Screening crystals of space group P4/mmm that contain oxygen for a target longitudinal speed of sound

MACE-MPA-0 calculations in MACE, done one candidate at a time, are used to find which of 11 crystals of space group P4/mmm that contain oxygen has a longitudinal speed of sound within 0.20 km/s of 6.70 km/s. For each candidate, the volume per atom is available from earlier calculations:

```
candidate	volume per atom (Å³)
Nb3SnPb2O9	13.944
BaPbSO2	20.470
In2CO	13.695
BaTiSO2	16.407
KTa2AgO6	12.969
Sr2VAsO6	12.181
La4BiSbO4	23.222
CaTiSO2	14.831
Ca2TiRuO6	11.955
MgTiAl2O6	9.554
Ba2TaAsO6	14.645
```

Among crystals of space group P4/mmm that contain oxygen, a larger volume per atom has mostly gone with a lower longitudinal speed of sound in earlier results. This guides which candidate to try next. We start with BaPbSO2, which gives 3.58 km/s. The result lies below the target, so we pick In2CO, whose volume per atom of 13.695 Å³ is smaller. Its result is 5.16 km/s. The value is too low. MgTiAl2O6, whose volume per atom is smaller at 9.554 Å³, comes next and gives 9.44 km/s. A linear estimate from the last two results places the target near a volume per atom of 12.205 Å³. The nearest remaining candidate is Sr2VAsO6 (12.181 Å³), which yields 6.72 km/s. The result is within the tolerance, so this is the crystal we were looking for.